Change in volume per atom of SnSe2 (CdI2 type) as a function of pressure

For SnSe2 (CdI2 type), the pressure is sought at which the change in volume per atom equals -11.787 % to within 0.400 %. Each run uses PBE+D3(BJ) in VASP. The available settings are limited to 2, 4, 6 and 8 GPa.

A first calculation at 4 GPa gives -8.676 %. This exceeds the target. A second run at 6 GPa is needed to find the direction, and it gives -11.960 %. This run is within the tolerance, and the search concludes after two runs. Interpolating between the runs gives about 5.89 GPa for exactly -11.787 %.